## Finding the share of Li replaced by Na that gives LiLuRhSb (F-43m) a chosen lattice parameter a

The goal here is to find the share of Li replaced by Na at which LiLuRhSb (F-43m) has a lattice parameter a of 4.6453 Å, within 0.0090 Å. We answer this with PBEsol, using the unnamed plane-wave code. The set of allowed settings is limited to 0, 33.3, 66.7 and 100 %.

We start at 0 %. This gives 4.5839 Å.

The first run used a setting at one end of the range, and its value came out too low. Only settings on one side remain, so the next run uses 33.3 %. It gives 4.6251 Å.

The value moved toward the target, though not far enough. So we continue to 66.7 %, which gives 4.6696 Å.

No available setting meets the tolerance. The neighbouring settings 33.3 % and 66.7 % give results on either side of 4.6453 Å, and of these 33.3 % comes closest with 4.6251 Å. Interpolating linearly between them, the target would be reached at about 48 %.

The following table shows each of the runs described above, in chronological order.

```
share replaced (%)   a (Å)
0                   4.5839
33.3                4.6251
66.7                4.6696
```